# The band gap of films that contain scandium and the choice of a candidate

One at a time, candidates from 14 films that contain scandium are calculated with PBEsol in Quantum ESPRESSO until one shows a band gap of 3.558 eV, within 0.100 eV.

For each candidate the mean nearest-neighbour distance is already known from earlier work of this kind and appears in the table that follows.

\begin{tabular}{lrrr}
\hline
candidate & crystal structure & film & mean nearest-neighbour distance (Å) \\
\hline
Sc5Al2B14(11-20) & – & 11 Å, Al at the surface & 1.979 \\
YSc5N6(010) & Cmmm & 13.6 Å & 2.206 \\
Y2ScInN4(11-20) & R3m & 8.4 Å & 2.207 \\
Sc2O3(100) & C2/m & 5.6 Å & 2.022 \\
LaScO3(001) & Pnma & 11.3 Å & 2.114 \\
YSc3In2(10-10) & – & 9 Å, Y at the surface & 2.956 \\
ScTaO4(001) & C2/m & 13.0 Å & 1.930 \\
La2Sc(10-10) & – & 10 Å, Sc at the surface & 3.365 \\
ScAlN2(11-20) & R-3m & 9.1 Å & 1.992 \\
MgScGaO4(11-20) & R3m & 8.2 Å & 1.934 \\
YSc4N5(100) & C2/m & 18.6 Å & 2.157 \\
Sc2InN3(001) & Immm & 19.2 Å & 2.181 \\
ScSi(001) & Cmcm & 5.5 Å & 2.575 \\
Y6Sc3Al3S4O14(11-20) & – & 8 Å, S at the surface & 2.026 \\
\hline
\end{tabular}

Since earlier results for films that contain scandium mostly pair a larger mean nearest-neighbour distance with a smaller band gap, the candidates are chosen accordingly.

First, YSc3In2(10-10) is calculated. Its band gap comes out as 0.000 eV. The result is too low. The next candidate therefore has a smaller mean nearest-neighbour distance: Y6Sc3Al3S4O14(11-20), at 2.026 Å, which gives 3.103 eV. To raise the value, a crystal with a smaller mean nearest-neighbour distance is needed. ScTaO4(001), with 1.930 Å, gives 3.530 eV. ScTaO4(001) meets the target with 3.530 eV, after three runs.